The strain along [100] under uniaxial stress at which the density of Al2CoNi (P2_1) reaches 6.029 g/cm³, within 0.004 g/cm³, is determined from r2SCAN calculations performed with VASP. Only the settings -3, -2, -1 and 0 % were accessible to the calculations.

The first run, at 0 %, gives 6.000 g/cm³. Because stretching a crystal usually lowers its density and the current value was too low, −2 % was chosen for the next run, giving 6.055 g/cm³. Linear estimation based on the last two runs gives a setting of about −1.1 %. The run at −1 %, the closest available, results in 6.028 g/cm³. With this value, the target of 6.029 g/cm³ is reached within the tolerance after three runs, and the search was stopped.

Every run is reported in the table below in the order in which it was made.

\begin{tabular}{lr}
\hline
strain (\%) & density (g/cm³) \\
\hline
0 & 6.000 \\
-2 & 6.055 \\
-1 & 6.028 \\
\hline
\end{tabular}